Searching crystals of space group Pmm2 that contain oxygen for a given maximum zone-centre phonon frequency without LO shift

Problem: find a crystal among 10 crystals of space group Pmm2 that contain oxygen with a maximum zone-centre phonon frequency without LO shift of 531 cm⁻¹, within 8 cm⁻¹. Method: calculate the maximum zone-centre phonon frequency without LO shift with MACE-MPA-0+D3(BJ) in MACE, candidate by candidate. The volume per atom of the candidates, from earlier calculations, is as follows.

```
candidate	volume per atom (Å³)
BaTi2PbO6	12.95
Ca2ScNbO6	13.51
HfTiPb2O6	13.63
BaZr2PbO6	15.07
ZrHf3O8	11.17
Li2TaNbO6	12.71
ZrGePb2O6	14.08
ZrHfSeO3	16.06
ZnSn3O4	17.98
BaHf2PbO6	14.52
```

Earlier results for crystals of space group Pmm2 that contain oxygen show that those with a larger volume per atom mostly have a lower maximum zone-centre phonon frequency without LO shift. This guides the choice. The first candidate is BaTi2PbO6, with a maximum zone-centre phonon frequency without LO shift of 765 cm⁻¹. Since the value is too high, we choose ZnSn3O4, whose volume per atom is larger, at 17.98 Å³. Its result is 529 cm⁻¹. The result for ZnSn3O4, 529 cm⁻¹, lies within the allowed range around 531 cm⁻¹. The search took two runs.